The task is to find the strain along [100] under uniaxial stress at which Si3Ge3Sn2 (Cm) has a uniaxial stress of 1.240 GPa, to within 0.200 GPa. The uniaxial stress is calculated with GFN1-xTB in tblite. Keep in mind that the crystal can be computed at -2.4, -1.2, +1.2 and +2.4 % only.

At -1.2 %, the first calculation gives -1.160 GPa. The value so far is too low. Since more stretching needs more tensile stress, the next setting to try is +1.2 %, which gives 1.131 GPa. This is within the tolerance of the target, so the search ends here.